This section determines the thickness of a film with (010) faces at which the surface energy of NiCu2Pt (C2/m) reaches 1.829 J/m², within 0.004 J/m². The answer is obtained from SevenNet-0 calculations in SevenNet 0.13.0. The available runs are restricted to the settings 4, 5.3, 6.7 and 8 Å.

Starting at 8 Å, the calculation returns 1.793 J/m². Because the initial run was made at the extreme setting and its value was too low, the search could continue in one direction only. At 6.7 Å the value is 1.828 J/m². This lies within the tolerance, and the search is complete after two runs.